Among 9 crystals of two elements, one with a shear modulus of 36 GPa, within 5 GPa, was sought. Each candidate was calculated in turn with AM05 in SIESTA 5.4.2.

For each candidate, the mean nearest-neighbour distance from earlier calculations is given here.

| candidate | mean nearest-neighbour distance (Å) |
|---|---|
| NbN (rock salt) | 2.19 |
| LiCd (Fd-3m) | 2.86 |
| SrHg (CsCl type) | 3.35 |
| InSb (zinc blende) | 2.84 |
| SrLa (WC type) | 3.88 |
| NbP (I4_1md) | 2.52 |
| LiGa (Fd-3m) | 2.68 |
| NaAu2 (P6/mmm) | 2.79 |
| NbO (Pm-3m) | 2.10 |

The choice of the next candidate was guided by earlier results for crystals of two elements: in these, a larger mean nearest-neighbour distance was mostly found together with a lower shear modulus. The first calculation, for NaAu2, gave a shear modulus of 23 GPa. Since the value was too low, NbP was calculated next, as its mean nearest-neighbour distance of 2.52 Å was smaller. The result was 114 GPa. A straight line through the last two results put the target at a mean nearest-neighbour distance of about 2.75 Å. Of the crystals left, LiGa came nearest (2.68 Å), and it gave 34 GPa. The value was within the tolerance, so this crystal was taken as the result of the search.